The question was which of 11 films with (001) faces had an electron affinity of 0.842 eV, within 0.200 eV. We calculated the electron affinity one candidate at a time, with revPBE in GPAW. We did not relax the structures in these runs. That had been done beforehand with PBE.

The table below gave the band gap for every candidate, taken from earlier calculations.

| candidate | crystal structure | film | band gap (eV) |
|---|---|---|---|
| BaSrS2(001) | – | 12 Å, Ba at the surface | 2.29 |
| GeO2(001) | P4_12_12 | 9.1 Å | 2.24 |
| MgSiO3(001) | C2/c | 5.0 Å | 3.18 |
| BaF2(001) | Pnma | 16.0 Å | 5.71 |
| SnSe2(001) | Fd-3m | 11.1 Å | 0.32 |
| SrMgS2(001) | – | 12 Å, Mg at the surface | 1.89 |
| HfTiO4(001) | P2/c | 10.2 Å | 2.09 |
| SrS(001) | – | 12 Å, Sr at the surface | 2.69 |
| GeSnO4(001) | P2_1/c | 5.1 Å | 1.08 |
| SrPbS2(001) | – | 12 Å, Pb at the surface | 1.48 |
| CoSbS(001) | P2_13 | 11.7 Å | 0.19 |

We relied on a trend from earlier results for films with (001) faces: a larger band gap mostly came with a smaller electron affinity.

First up was CoSbS(001). Its electron affinity was 4.211 eV.

To bring the value down, the next pick had a larger band gap. It was SrS(001), whose band gap was 2.69 eV, and the result was 1.774 eV.

We drew a straight line through the last two points, which hit the target at a band gap of about 3.65 eV. The closest remaining candidate was MgSiO3(001) (3.18 eV), and it came out at 2.388 eV.

For MgSiO3(001) the value went the wrong way, which showed that band gap did not tell the whole story. The search continued. With the result above the target, we chose BaF2(001), which had a larger band gap at 5.71 eV, and got 0.925 eV.

So this crystal was the one, and the search ended.